Determination of the biaxial strain in the (0001) plane at which HfSe2 (CdI2 type) attains a given strain normal to the plane

For HfSe2 (CdI2 type), the strain normal to the plane depends on the biaxial strain in the (0001) plane. The aim is to find the setting that gives 1.62 % within a tolerance of 0.20 %, and PET-OMat-S+D3(BJ) calculations in UPET are used for this. Calculations can be carried out at the following settings only: -3, -1.5, +1.5 and +3 %.

A starting value of −1.66 % is obtained at +3 %. The next setting is fixed by the observation that a crystal that is stretched in a plane usually gets thinner across it. As the present value is too low, the run is made at −1.5 %. It gives 0.73 %. From a linear estimate based on the last two results, the target should be reached near −3.2 %. The run is therefore made at −3 %, the closest setting available, and 1.54 % is obtained. This value is accepted, as it lies within the tolerance of the target.